# Tuning the minimum direct gap of KBrO3 (R3m) through the thickness of a film with (11-20) faces

The question is at what thickness of a film with (11-20) faces the minimum direct gap of KBrO3 (R3m) equals 4.5 eV, give or take 0.1 eV. Each run is a PBEsol calculation in the unnamed code. The available settings are 5.9, 8.9, 11.8 and 14.8 Å, and no others.

The first run, at 14.8 Å, gives 3.9 eV. Too low on the first run, at the edge of the range. Only one direction is left to search. With 8.9 Å, the result is 4.2 eV.

The direction is right but the step was too short. Going further, to 5.9 Å, gives 4.5 eV. Close enough to the target of 4.5 eV. The search ends after three runs.